The pressure at which Bi2Te3 (R-3m) reaches a chosen lattice parameter a

The aim of this search is to find the pressure at which the lattice parameter a of Bi2Te3 (R-3m) reaches 4.374 Å, within 0.006 Å. The question is answered with PET-OMAD-S calculations in UPET. The calculations are possible at the settings 0, 1, 2 and 3 GPa and at no others.

Starting at 0 GPa, the calculation returns 4.395 Å.

Pressure usually shortens the lattice parameters, as is known from physics. With the current value too high, this fixes the side on which the next setting lies, and 2 GPa was therefore run. Its result was 4.327 Å.

Drawing a straight line through the last two runs places the target near 0.6 GPa. The closest setting that can be used is 1 GPa, and there the result is 4.373 Å.

This is close enough to the target to end the search, which took three runs in total.

All runs described in this section appear in the following table, listed in the sequence in which they were made.

<table>
<tr><th>pressure (GPa)</th><th>a (Å)</th></tr>
<tr><td>0</td><td>4.395</td></tr>
<tr><td>2</td><td>4.327</td></tr>
<tr><td>1</td><td>4.373</td></tr>
</table>